### Search among crystals of space group P2/m for a specified Debye temperature

The aim of this search is to identify, among 9 crystals of space group P2/m, one whose Debye temperature equals 816.24 K to within 20.00 K. Each candidate was calculated individually with UPET at the PET-MAD-S 1.6 level. For reference, the values of mean nearest-neighbour distance obtained in earlier calculations are summarised below for all candidates.

| candidate | mean nearest-neighbour distance (Å) |
|---|---|
| TaNbRe2 | 2.74 |
| Ge2Sn4Te3Se3 | 3.02 |
| HfTaC2 | 2.25 |
| Y2ScGaN4 | 2.26 |
| Y2ScInN4 | 2.34 |
| Y2ScAlN4 | 2.26 |
| YSc4InN6 | 2.27 |
| NaLiSn4As4 | 2.74 |
| YSc5N6 | 2.24 |

Among crystals of space group P2/m, a larger mean nearest-neighbour distance has in earlier results mostly gone with a lower Debye temperature. The selection of candidates was guided accordingly.

The first calculation, for NaLiSn4As4, yields a Debye temperature of 213.18 K.

Being below the target, this result points to a smaller mean nearest-neighbour distance. YSc5N6, with 2.24 Å, was therefore calculated next and gives 830.14 K.

This crystal meets the requirement, and no further candidates were examined.